## Ga3InO6 (R3): setting the band gap by biaxial strain in the (0001) plane

Goal of this search: a band gap of 1.96 eV for Ga3InO6 (R3), with a tolerance of 0.03 eV. The setting varied is biaxial strain in the (0001) plane. Calculations use PBEsol in ABINIT 10.8.3. Only a limited set of settings is available. It consists of -2, -1, 0, +1 and +2 %.

We start at 0 %. The result is 2.08 eV. Too high, then. With one run, the direction is not yet clear. We try +1 % next and get 1.95 eV. It meets the tolerance. In total the search took two runs.